Question: at which share of C replaced by Ge does the mean nearest-neighbour distance of SnC (zinc blende) reach 2.642 Å, within 0.020 Å? Calculations with PBEsol in VASP answer it. Settings are limited to 0, 25, 50, 75 and 100 %.

The search starts at 0 %, which gives 2.180 Å. The opening run took the outermost setting and fell short of the target. This leaves a single direction open. Moving to 50 % gives 2.351 Å. The step helped but was too small, so 100 % is tried next and gives 2.647 Å. This is within tolerance of the target, so the search ends.